We look for the thickness of a film with (11-20) faces at which the ionisation energy of Al2AsP (R3m) reaches 6.01 eV within 0.02 eV, and answer this with PBE calculations in CP2K. Before these calculations, the crystal structures are relaxed with PBEsol. Only the settings 3.9, 7.9, 11.8 and 15.8 Å are open to calculation.

A first calculation at 15.8 Å gives 5.58 eV. A first result below the target at the outermost setting leaves only one direction open. The search therefore turns to 11.8 Å and finds 5.61 eV. The result approaches the target but does not reach it. A run further on, at 3.9 Å, gives 6.02 eV. This is close enough to the target of 6.01 eV, which ends the search after three runs.